# The biaxial strain in the (0001) plane needed for a chosen density in Ti3SiC2 (P6_3/mmc)

Target: a density of 4.66 g/cm³ for Ti3SiC2 (P6_3/mmc), with a tolerance of 0.01 g/cm³. We vary the biaxial strain in the (0001) plane and calculate each case with PBEsol in VASP. Any run has to use one of -1.6, -0.8, 0, +0.8 and +1.6 %. Settings in between are not available.

The first run, at 0 %, gives 4.60 g/cm³. We are too low at the moment. We know that stretching a crystal usually lowers its density. That points to −1.6 %, which gives 4.71 g/cm³. Fit a straight line to the last two results and the target lands at roughly −0.87 %. At −0.8 %, the nearest setting, we get 4.65 g/cm³. This is close enough to 4.66 g/cm³, within the tolerance. The search ends after three runs.